Which of the films that contain lanthanum has the wanted electron affinity

To find a crystal with an electron affinity of 2.07 eV, within 0.05 eV, among 11 films that contain lanthanum, we calculate the electron affinity of the candidates one by one, with PBEsol in Quantum ESPRESSO.

From earlier calculations we already know the band gap of every candidate. They are collected here.

```
candidate,crystal structure,film,band gap (eV)
LaCuSeO(100),P4/nmm,4.0 Å,1.115
LiLaSb2(100),P4/nmm,6.5 Å,0.457
LaTaN2O(110),Fmmm,5.6 Å,2.005
LaZnSbO(100),P4/nmm,4.2 Å,0.534
NaLaO2(11-20),R-3m,5.5 Å,1.818
Ba2LaSbO6(010),C2/m,6.1 Å,2.026
LaTaO4(001),P2_1/c,3.8 Å,4.254
La2SO2(10-11),P-3m1,9.3 Å,2.868
La2YCu3O6(110),C2/m,3.6 Å,1.834
La2MgTiO6(010),P2_1/c,11.1 Å,2.949
LiLa2TaO6(010),P2_1/c,11.5 Å,3.529
```

We are guided by earlier results for films that contain lanthanum, in which those with a larger band gap mostly show a smaller electron affinity.

1. The first candidate is La2YCu3O6(110), and its electron affinity comes out as 2.22 eV.
2. The result exceeds the target. Next comes Ba2LaSbO6(010), with a larger band gap of 2.026 eV, and it gives 2.54 eV.
3. Ba2LaSbO6(010) did not behave as the rule of thumb predicts, since its result moved away from the target. So the band gap is not everything, and we continue. We are above the target, so we move to a larger band gap and take La2MgTiO6(010) (2.949 eV). The result is 2.84 eV.
4. With La2MgTiO6(010), the value went the wrong way despite the rule of thumb. Evidently the band gap is not the only factor, and the search goes on. We are above the target, so we move to a larger band gap and take LaTaO4(001) (4.254 eV). The result is 1.69 eV.
5. Treating the last two results as lying on a straight line, we expect the target near a band gap of 3.823 eV. We take LiLa2TaO6(010), whose band gap of 3.529 eV is closest, and get 2.09 eV.

That matches the target of 2.07 eV, so this crystal is the one sought.